For Na6CS (Pmmm), the goal is a mean nearest-neighbour distance of 2.533 Å within 0.006 Å, and PET-MAD-S 1.6 calculations in UPET 0.3.1 are used to find the pressure that achieves it. Runs were possible at 0, 1.5, 3 and 4.5 GPa and at no other settings, which limits the question to these points.

The first run, at 0 GPa, gives 2.578 Å. The value so far was too high. Because pressure usually brings the atoms closer together, the next run used 1.5 GPa, which gave 2.532 Å. That is close enough to the target of 2.533 Å, and the search is complete after two runs. By interpolation between the runs, the setting for exactly 2.533 Å is about 1.47 GPa.